**Finding the pressure that gives ZnTe (wurtzite) its target volume per atom**

At which pressure does the volume per atom of ZnTe (wurtzite) come to 25.6 Å³, within 0.1 Å³? We answer this with WC runs in SIESTA 5.4.2. The setup allows runs at 0, 2, 4 and 6 GPa and at no other settings.

The run at 4 GPa gives 26.3 Å³. The value so far is too high. Since pressure lowers the volume per atom, the next run moves to 6 GPa, which gives 25.6 Å³. The result falls within the tolerance, and the search ends.